### Zn3Al2Pd3 (Pmm2): lattice parameter b as a function of pressure

The question is at which pressure the lattice parameter b of Zn3Al2Pd3 (Pmm2) reaches 5.6007 Å, within 0.0090 Å. Calculations with PET-OMat-S in UPET 0.3.1 answer it. Runs are available only at the following settings: 0, 3, 6, 9 and 12 GPa.

The search starts at 9 GPa. The value there is 5.5070 Å. It is known that pressure usually shortens the lattice parameters. The value reached so far is too low. The next run therefore uses 3 GPa. Its result is 5.5962 Å. The result matches the target of 5.6007 Å within the tolerance. The search stops after two runs.